Finding the thickness of a film with (10-10) faces that gives AlN (wurtzite) a chosen minimum direct gap

The aim here is a minimum direct gap of 2.80 eV for AlN (wurtzite), to within 0.01 eV, by adjusting the thickness of a film with (10-10) faces. Each trial is a calculation with PBEsol in GPAW. These calculations start from structures that had already been relaxed, using PBE rather than the method applied here. The calculations can only be carried out at a fixed set of settings, namely 8.1, 10.8, 13.5 and 16.3 Å.

We begin at 16.3 Å, which gives 2.85 eV. The first run already used a setting at one end of the available range, and its result came out too high. That leaves only settings on one side to try, so the next run uses 10.8 Å. It gives 2.72 eV. With the target caught between 10.8 Å and 16.3 Å, a run at 13.5 Å comes next. The result is 2.80 eV. The target of 2.80 eV has now been reached closely enough, and the search finishes after three runs.